### Searching point defects in crystals that contain scandium for a target change in volume per atom

Using PBEsol in Quantum ESPRESSO, we calculate the change in volume per atom of 12 point defects in crystals that contain scandium one at a time until one lies within 0.2 % of 12.2 %. The table below lists the distance to the site's neighbours of each candidate from earlier calculations.

```json
[
  {"candidate": "KScO2", "crystal structure": "R-3m", "defect": "25% Hf", "mean distance to neighbours (Å)": 2.122},
  {"candidate": "Sc2GaIn2N5", "crystal structure": "R3m", "defect": "6.67% C", "mean distance to neighbours (Å)": 2.270},
  {"candidate": "ScInSi2O7", "crystal structure": "C2", "defect": "N-doped, cell of 33 atoms", "mean distance to neighbours (Å)": 1.681},
  {"candidate": "Sc2InN3", "crystal structure": "Immm", "defect": "Al-doped, cell of 30 atoms", "mean distance to neighbours (Å)": 2.153},
  {"candidate": "ScAlGa2N4", "crystal structure": "P-42m", "defect": "Cd-doped, cell of 32 atoms", "mean distance to neighbours (Å)": 2.204},
  {"candidate": "ScRu", "crystal structure": "CsCl type", "defect": "Zr-doped, cell of 32 atoms", "mean distance to neighbours (Å)": 2.730},
  {"candidate": "YSc3InN5", "crystal structure": "I4mm", "defect": "Ba-doped, cell of 50 atoms", "mean distance to neighbours (Å)": 2.546},
  {"candidate": "ScAlO3", "crystal structure": "R32", "defect": "In-doped, cell of 40 atoms", "mean distance to neighbours (Å)": 2.153},
  {"candidate": "YSc4N5", "crystal structure": "R-3m", "defect": "Si-doped, cell of 30 atoms", "mean distance to neighbours (Å)": 2.493},
  {"candidate": "YSc2N3", "crystal structure": "P2/m", "defect": "16.7% Ge", "mean distance to neighbours (Å)": 2.733},
  {"candidate": "Sc2Si2O7", "crystal structure": "C2/m", "defect": "16.7% Pb", "mean distance to neighbours (Å)": 2.366},
  {"candidate": "YSc5N6", "crystal structure": "P-3m1", "defect": "Ti-doped, cell of 36 atoms", "mean distance to neighbours (Å)": 2.157}
]
```

Among point defects in crystals that contain scandium, a larger distance to the site's neighbours has mostly gone with a larger change in volume per atom in earlier results. The search uses this to choose candidates.

1. The first candidate is Si-doped YSc4N5. Its change in volume per atom comes out as 4.3 %.
2. The result falls short of the target. We pick a crystal with a larger distance to the site's neighbours, Zr-doped ScRu at 2.730 Å, and obtain 0.4 %.
3. With Zr-doped ScRu the result got worse, contrary to the rule of thumb. This shows that the distance to the site's neighbours is only a rough guide. We continue. Since the value is below the target, the next choice is YSc2N3 with 16.7% Ge, whose distance to the site's neighbours is larger at 2.733 Å. The result is 12.1 %.

This crystal is the one that was looked for, and the search ends.